## Setting the mean nearest-neighbour distance of ZnNi (P4/mmm) through the share of Zn replaced by Pt

The question here is at which share of Zn replaced by Pt the mean nearest-neighbour distance of ZnNi (P4/mmm) reaches 2.524 Å, within 0.006 Å. I answered it with PBE calculations in VASP. Keep in mind that we can run it at 0, 33.3, 66.7 and 100 %, and at no other setting.

The first run was at 33.3 %, with a result of 2.565 Å. This is above the target, but a single run doesn't show which way to move. A second run at 66.7 % gave 2.605 Å. The result moved away from the target, so I went to the other side, to 0 %, which gave 2.525 Å. This result is close enough to 2.524 Å, so no further runs are needed. The search took three runs in total.